We determine the share of Mg replaced by In at which Na2MgPb (P6_3/mmc) attains a mean nearest-neighbour distance of 3.198 Å to within 0.002 Å, using PBE in the unnamed code. Only the settings 0, 25, 50, 75 and 100 % are admissible for the calculations.

At 0 %, the initial calculation yields 3.176 Å. The opening run at the edge of the range produced a value that is too low. With one side excluded, the search continues at 25 %, which yields 3.188 Å. Drawing a straight line through the last two results points to about 46 %. The run at 50 %, closest to this, gives 3.197 Å. This lies within the tolerance, and the search ends after three runs.